This section seeks, among 12 crystals of four elements, a crystal whose effective hole mass equals 0.49 mₑ to within 0.05 mₑ, with each candidate calculated in turn using PBEsol as implemented in SIESTA.

Previous calculations supply the minimum direct gap of all candidates considered here, which are listed in the following table.

| candidate | structure | minimum direct gap (eV) |
|---|---|---|
| Al3Ga2AsP4 | Imm2 | 1.48 |
| CaZr2PbO6 | Amm2 | 3.15 |
| SrTiAl2O6 | R32 | 1.97 |
| YScAl2N4 | Pmm2 | 0.83 |
| Al2GaInO6 | P-3m1 | 2.64 |
| Sc3AlInN5 | Cm | 1.67 |
| MgCdHgSe3 | P3m1 | 0.38 |
| Zr2HfSiO8 | Pmmm | 1.54 |
| CdAg2SiSe4 | I-4 | 0.88 |
| LuScAl2O6 | P-6m2 | 2.56 |
| Ca2SiSnP4 | I-4 | 1.65 |
| ZnCd5SeS5 | P3m1 | 0.90 |

For crystals of four elements, earlier results indicate that a larger minimum direct gap mostly comes with a larger effective hole mass. This relation is used to direct the search. The first candidate is YScAl2N4, and its effective hole mass is calculated to be 0.42 mₑ. The result lies below the target, so the next candidate should have a larger minimum direct gap. This is ZnCd5SeS5, whose minimum direct gap is 0.90 eV, and it yields 0.39 mₑ. Against the rule of thumb, ZnCd5SeS5 takes the value further from the target, so the minimum direct gap evidently does not decide the outcome on its own. The search goes on from here. With the value too low, the next choice is Al3Ga2AsP4, which has a larger minimum direct gap of 1.48 eV and gives 0.26 mₑ. The result for Al3Ga2AsP4 moved away from the target, contrary to the rule of thumb, which shows that the minimum direct gap is not all that counts. The search nevertheless continues. With the value too low, the next choice is Sc3AlInN5, which has a larger minimum direct gap of 1.67 eV and gives 0.49 mₑ. With this result, the crystal in question is identified as the one that was sought, after four runs in total.